# Search over pressure for a target density in AlB2As3 (P-6m2)

At which pressure does AlB2As3 (P-6m2) reach a density of 4.73 g/cm³, to within 0.03 g/cm³? This is settled by LDA calculations run in the unnamed code. Available settings for the runs: 0, 2, 4, 6 and 8 GPa, and no others.

Starting point 0 GPa yields 4.39 g/cm³. Current result is too low, and pressure raises the density. That points to 4 GPa, which comes out at 4.72 g/cm³. That is within tolerance, so the search stops here.